# Matching a Debye temperature within crystals that contain mercury

We search 14 crystals that contain mercury for a Debye temperature of 198.5 K within 3.0 K, running MACE-MPA-0 in MACE 0.3.16 for one candidate after another.

The candidates and their known mean atomic masses are listed here.

```
candidate      structure  mean atomic mass (u)
Eu3LuCd2Hg2        P-4m2                157.11
Zn3Hg2Se4S           R3m                 94.53
Hg3TeSeS            P3m1                140.07
Mg3HgTe2S2          P3m1                 74.10
ZnHgS2              P3m1                 82.52
MgCdHg8Se10         P3m1                126.56
Cu2HgSnSe2S2        Fmm2                 83.56
CdHgSeS             Pmm2                106.01
Cu4Hg2GeSnTe8       Amm2                116.72
LiHg           CsCl type                103.77
Hg5Se2S3             R3m                125.71
Mg2HgTe2Se         I-4m2                 97.23
Na2HgSiO4         C222_1                 42.33
GdTlHg          P6_3/mmc                187.41
```

Previous results for crystals that contain mercury show mean atomic mass and Debye temperature moving in opposite directions in most cases, with a higher mean atomic mass usually paired with a lower Debye temperature. This guides the selection. The search begins with CdHgSeS, whose Debye temperature is 160.1 K. Below the target, so the search turns to a lower mean atomic mass. Mg3HgTe2S2, at 74.10 u, yields 201.7 K. A straight line through the last two results puts the target at a mean atomic mass of about 76.55 u. Of the remaining candidates, ZnHgS2 comes nearest (82.52 u) and gives 220.4 K. For ZnHgS2, the result moved the wrong way. The mean atomic mass is evidently not the only factor. Since the value is too high, we choose LiHg, whose mean atomic mass is higher at 103.77 u. The result is 173.5 K. From a linear estimate, the target lies at a mean atomic mass of about 92.44 u. Among the candidates left, Zn3Hg2Se4S is closest with 94.53 u, giving 200.2 K. This crystal matches the target of 198.5 K, and the search ends after five runs.